## Selecting a crystal with a prescribed maximum zone-centre phonon frequency without LO shift from crystals of space group P3m1

To find a maximum zone-centre phonon frequency without LO shift of 728 cm⁻¹ within 20 cm⁻¹ among 11 crystals of space group P3m1, the candidates are calculated one by one with PBEsol in VASP 6.6.1.

For each candidate, the bulk modulus is known from earlier calculations and is given below.

| candidate | bulk modulus (GPa) |
|---|---|
| Be3HgSeS3 | 78 |
| Cd2Hg2Te3Se | 42 |
| BeCd2Te3 | 45 |
| TaSiC2 | 208 |
| Al2GaP3 | 86 |
| Hg4SeS3 | 59 |
| Cu2BrCl | 57 |
| Ca2PCl | 39 |
| GaIn2As3 | 59 |
| AlB2N3 | 288 |
| TiMoGe | 156 |

For crystals of space group P3m1, earlier results indicate that the bulk modulus and the maximum zone-centre phonon frequency without LO shift mostly rise together: a higher bulk modulus tends to accompany a higher maximum zone-centre phonon frequency without LO shift. The choice of candidates follows this. First, AlB2N3 is calculated, giving a maximum zone-centre phonon frequency without LO shift of 1158 cm⁻¹. Too high a value calls for a lower bulk modulus, so TiMoGe (156 GPa) follows. It gives 287 cm⁻¹. The last two results, joined by a straight line, point to a bulk modulus of about 223 GPa. TaSiC2, with 208 GPa, is the closest remaining candidate and gives 731 cm⁻¹. This crystal matches the target 728 cm⁻¹, so the search stops here after three runs.